This search uses PBEsol in SIESTA to find out at which biaxial strain in the (001) plane the volume per atom of TaNb2C3 (Immm) comes to 11.02 Å³, within 0.01 Å³. The available settings are limited to 0, +0.5, +1 and +1.5 %.

Run one is at +0.5 % and comes out at 11.10 Å³.

So far the result is too high, and stretching a crystal usually gives it more volume. That points to 0 %, and the run there gives 11.02 Å³.

This is close enough to 11.02 Å³, and the search ends.